### Memo: biaxial strain in the (010) plane needed to reach a target mean nearest-neighbour distance for TaWN2 (Pmm2)

Target: a mean nearest-neighbour distance of 2.2405 Å for TaWN2 (Pmm2), within 0.0010 Å. The setting varied is biaxial strain in the (010) plane, and the mean nearest-neighbour distance is calculated with PBE using VASP. Runs are available only at 0, +1, +2 and +3 %.

First, at 0 %: 2.2174 Å. So far the value is too low, and stretching a crystal usually moves its atoms apart. On that basis +1 % is next. Outcome: 2.2256 Å. From the last two points, a linear estimate places the target at about +2.8 %. The run at +3 %, the closest setting, returns 2.2403 Å. That is within tolerance of the target, so the search stops here.

Run log, in chronological order:

```
strain (%)  mean nearest-neighbour distance (Å)
0                                        2.2174
1                                        2.2256
3                                        2.2403
```